Which of 9 crystals of three elements has a mean nearest-neighbour distance of 2.467 Å, within 0.020 Å? We calculate the mean nearest-neighbour distance one candidate at a time with BEEF-vdW in VASP 6.6.1. Each candidate's mean atomic mass is already available, as shown below.

\begin{tabular}{lr}
\hline
candidate & mean atomic mass (u) \\
\hline
Ti3NiS6 (R-3) & 39 \\
AlFe2Sn (Heusler) & 64 \\
AgGaS2 (I-42d) & 60 \\
Pt2SeS (P4/mmm) & 125 \\
TaV3C4 (Pm-3m) & 48 \\
AgPtMo6 (Pm-3) & 110 \\
Ni5SiAs (P4/mmm) & 57 \\
ZnSnO3 (R3c) & 46 \\
HfMo2C3 (P-3m1) & 68 \\
\hline
\end{tabular}

Among crystals of three elements, a higher mean atomic mass has mostly gone with a larger mean nearest-neighbour distance in earlier results. We use this to pick candidates.

Our first calculation, for ZnSnO3, yields 2.031 Å. Since the value falls short, we try AgPtMo6, whose mean atomic mass is higher at 110 u. It gives 2.578 Å. The result is above the target. Next is HfMo2C3, with a lower mean atomic mass of 68 u, giving 2.212 Å. No crystal matching the target of 2.467 Å was found. Following the search rule, the results point to a mean atomic mass between 68 u and 110 u, yet no untried candidate lies in that interval. The closest result was for AgPtMo6, at 2.578 Å.